### The pressure needed for a chosen change in volume per atom in In4SiO8 (C2/m)

Target: a change in volume per atom of -13.151 % for In4SiO8 (C2/m), with a tolerance of 0.400 %. We vary the pressure and calculate each case with PET-OMAD-S in UPET 0.3.1. Only 4, 8, 12 and 16 GPa are possible settings for a run here.

The first calculation is at 12 GPa, and it gives -10.425 %.

Too high, and with a single point the direction is unclear. A second run at 4 GPa gives -5.074 %.

Drawing a line through the last two points puts the target near 16.1 GPa. We take 16 GPa, the closest option, and get -13.177 %.

So 16 GPa does it, giving -13.177 %. In total we needed three runs.

All the runs so far appear below, from first to last.

\begin{tabular}{lr}
\hline
pressure (GPa) & change in volume (\%) \\
\hline
12 & -10.425 \\
4 & -5.074 \\
16 & -13.177 \\
\hline
\end{tabular}